**Locating a given minimum direct gap among crystals that contain germanium**

This entry documents a search among 11 crystals that contain germanium for a minimum direct gap of 5.71 eV (tolerance 0.10 eV), evaluating candidates individually with HSE06@PBE in GPAW. All calculations start from structures previously relaxed with PBE.

The candidates and their known mean atomic mass are as follows.

```
candidate  structure  mean atomic mass (u)
Ge2SnN4           Pm                    46
GePbO2        Cmc2_1                    78
KNaGeAs2        Ima2                    57
HfGeO3          Amm2                    60
ZrHf2GeO8       Amm2                    54
Si3GeO8         P2/m                    24
GeO2          P6_322                    35
Si5GeN8           Cc                    23
Y2GeSnO7          Cm                    44
In2SiGeO7         Cm                    40
NaGe2N3       Cmc2_1                    35
```

For crystals that contain germanium, earlier results indicate that mean atomic mass and minimum direct gap mostly move in opposite directions. Candidates with a higher mean atomic mass are therefore expected to have a smaller minimum direct gap.

1. For GePbO2, the first crystal calculated, the minimum direct gap is 2.63 eV.
2. Too low, so the search moves to a lower mean atomic mass. In2SiGeO7, with 40 u, gives 3.96 eV.
3. This result is too low. A crystal with a lower mean atomic mass is therefore next. This is Si3GeO8, with a mean atomic mass of 24 u. It gives 5.51 eV.
4. Since the result is below target, Si5GeN8 is chosen for its lower mean atomic mass of 23 u. It gives 5.67 eV.

The result is close enough to 5.71 eV, so this is the crystal that was looked for. The search took four runs.